Goal: among 14 crystals that contain tellurium, a crystal with a minimum direct gap of 1.10 eV (within 0.08 eV). Each candidate was run singly with vdW-DF3-opt1 in Quantum ESPRESSO 7.5.

Known beforehand, the mean atomic mass of each candidate is listed below.

| candidate | mean atomic mass (u) |
|---|---|
| Ga2TeSeS (Cc) | 76 |
| LiAgB2Te4 (I-4) | 81 |
| BiTeI (P3m1) | 154 |
| MgTe (R3m) | 76 |
| PTeI (P3m1) | 95 |
| Sb2Te3 (P-3m1) | 125 |
| SrPtTeO6 (P312) | 56 |
| Sn2TeSe (Pmn2_1) | 111 |
| Ge2TeSe (Pmn2_1) | 88 |
| Al2TeSeS (Cc) | 59 |
| CdTe (R3m) | 120 |
| AsTeI (P3m1) | 110 |
| SbTeI (P3m1) | 125 |
| Pb2TeSe (Pmn2_1) | 155 |

Earlier results for crystals that contain tellurium showed that those with a higher mean atomic mass mostly had a smaller minimum direct gap. This guided the choice of candidates.

A first calculation on Al2TeSeS gave a minimum direct gap of 2.52 eV.

The last result was above the target. Next was CdTe, chosen for its higher mean atomic mass of 120 u, and it gave 0.58 eV.

Fitting a straight line to the last two results pointed to a mean atomic mass of about 104 u. Next was AsTeI, with 110 u, the nearest available. Result: 1.05 eV.

That matched the target of 1.10 eV within the tolerance, and the search among crystals stopped here.